For Ta2Nb3C5 (Immm), the density depends on the strain along [100] under uniaxial stress. Runs with r2SCAN in VASP find the strain along [100] under uniaxial stress that gives 10.30 g/cm³, within 0.01 g/cm³. The choice of setting is limited to -1.5, -0.75, 0, +0.75 and +1.5 %.

Run 1 is at 0 %. It gives 10.38 g/cm³. The value is too high. We know that stretching a crystal usually lowers its density. So we move to +0.75 %. The result is 10.34 g/cm³. From the last two runs, a straight line puts the target at about +1.50 %. At +1.5 %, the closest setting, the run gives 10.30 g/cm³. The result is close enough to the target. No further run is needed.